The aim was to find the biaxial strain in the (0001) plane at which the minimum optical phonon frequency of MgS (wurtzite) reached 88.16 cm⁻¹, within 0.60 cm⁻¹. Calculations with PBEsol in VASP were used to answer this. Runs were possible only at the following settings: -1.6, -0.8, 0, +0.8 and +1.6 %.

The first run, at 0 %, gave 85.30 cm⁻¹. As the value fell short of the target and one run could not show the direction, a second run was made at −1.6 %. It returned 79.22 cm⁻¹.

A linear estimate from the last two runs put the target at about +0.75 %, so the next run was made at the nearest available setting, +0.8 %. It gave 88.16 cm⁻¹. The tolerance was met at this point, and the search ended.